## Which of the crystals that contain iron has the density of states near the Fermi level we want

Which of these 11 crystals that contain iron has a density of states near the Fermi level of 0.859 states/eV per atom, within 0.030 states/eV per atom? We find out by calculating density of states near the Fermi level for one candidate after another with TPSS in VASP. Before any of this, the crystal structures were relaxed using LDA.

The table below gives the mean atomic mass for all candidates, known in advance.

<table>
<tr><th>candidate</th><th>structure</th><th>mean atomic mass (u)</th></tr>
<tr><td>FeHSe2</td><td>Pnnm</td><td>53.7</td></tr>
<tr><td>FeHS2</td><td>Pnnm</td><td>30.2</td></tr>
<tr><td>CrFePd6</td><td>I4mm</td><td>93.3</td></tr>
<tr><td>TiFeNiRe</td><td>P4mm</td><td>87.2</td></tr>
<tr><td>SrHfFe2O6</td><td>P4/mmm</td><td>47.4</td></tr>
<tr><td>MnFe3</td><td>C2/m</td><td>55.6</td></tr>
<tr><td>FeHO2</td><td>Pmn2_1</td><td>22.2</td></tr>
<tr><td>SrFe2PbO6</td><td>P4/mmm</td><td>50.3</td></tr>
<tr><td>SrZrFe2O6</td><td>P4/mmm</td><td>38.7</td></tr>
<tr><td>Fe3Co</td><td>Cmmm</td><td>56.6</td></tr>
<tr><td>TiFeIrRe</td><td>P4mm</td><td>120.5</td></tr>
</table>

Here's a helpful pattern: among crystals that contain iron, the mean atomic mass and the density of states near the Fermi level tend to rise together. A higher mean atomic mass mostly means a higher density of states near the Fermi level.

1. Our first calculation is for FeHSe2, and it gives 0.290 states/eV per atom.
2. Since the result is below the target, we pick CrFePd6 with its higher mean atomic mass of 93.3 u. That gives 0.888 states/eV per atom.

That's within the tolerance of the target, so we have found our crystal.